## Crystals that contain tin screened by maximum zone-centre phonon frequency without LO shift

This search looked among 10 crystals that contain tin for one with a maximum zone-centre phonon frequency without LO shift of 642 cm⁻¹, within 40 cm⁻¹. Candidates were calculated one after another using PBE in GPAW. Earlier calculations had already given the volume per atom for every candidate, as shown in the following table.

| candidate | volume per atom (Å³) |
|---|---|
| CdCu2Sn (P-6m2) | 19.1 |
| Si6SnPb (R3m) | 24.3 |
| Si3GeSn2 (P3m1) | 25.9 |
| GaSnPbH (P3m1) | 21.8 |
| SnC3O8 (C2/m) | 11.4 |
| Ge3Sn (Cmcm) | 26.9 |
| Sn3N4 (P6_3/m) | 17.0 |
| SnC (P6_3mc) | 16.4 |
| HgSnSe2 (R-3m) | 25.9 |
| AgSn (CsCl type) | 22.6 |

Among crystals that contain tin, a larger volume per atom mostly went with a lower maximum zone-centre phonon frequency without LO shift in earlier results, and the search made use of this.

The first candidate was AgSn, with a maximum zone-centre phonon frequency without LO shift of 77 cm⁻¹. The value fell short of the target, so the search moved to a smaller volume per atom, taking SnC (16.4 Å³). It gave 627 cm⁻¹. The value was within the tolerance, so this crystal was taken as the result of the search.